# Progress on adjusting thickness of a film with (110) faces to bring the surface energy of Li2ClF (P4/mmm) to a target value

Using r2SCAN in VASP, we search for the thickness of a film with (110) faces that brings the surface energy of Li2ClF (P4/mmm) to −0.23 J/m², accepting any result within 0.01 J/m². We can run the calculation at 7.1, 11.8, 16.5 and 21.2 Å, but not at settings between these values.

Our first calculation was done at 7.1 Å. It gives −0.04 J/m². The first run already used the setting at the end of the range, and its value came out too high. Only settings on one side remain, so the next run used 16.5 Å, which gave −0.23 J/m². This result is inside the tolerance, so the search is complete.